This search asks which of 11 crystals of space group P3m1 reaches a band gap of 0.693 eV, with a tolerance of 0.100 eV. The calculations use LAK in VASP 6.6.1 and treat the candidates one by one. The geometry of each crystal was taken from a previous relaxation, which used PBE as its method.

We already know the mean atomic mass for all candidates, and it is listed below.

```
candidate  mean atomic mass (u)
LaY2ScO6                   45.8
AlGa2N3                    34.7
GaInSbP                    84.3
GaInAs2                    83.6
Al3Sb2As                   66.6
YCuTeO                     74.0
ZrHfSnSe6                  95.8
Ga2In3BN6                  48.2
LiYTeO                     59.9
Si5PbC6                    35.0
In3NiAg                   102.2
```

Earlier results for crystals of space group P3m1 show that those with a higher mean atomic mass mostly have a smaller band gap, and we can use this to guide our choice.

1. We begin with ZrHfSnSe6, whose band gap comes out as 0.000 eV.
2. This is too low, so we next try a crystal with a lower mean atomic mass: GaInSbP, whose mean atomic mass is 84.3 u. It gives 0.000 eV.
3. To bring the value up toward the target, we pick a crystal with a lower mean atomic mass, namely YCuTeO with 74.0 u. It yields 0.000 eV.
4. Since the result is too low, the next candidate should have a lower mean atomic mass. LiYTeO, at 59.9 u, gives 0.574 eV.
5. The result is too low. Following our rule, we turn to Ga2In3BN6, which has a lower mean atomic mass of 48.2 u, and obtain 0.695 eV.

This crystal therefore meets the target of 0.693 eV within the tolerance, and the search stops after five runs.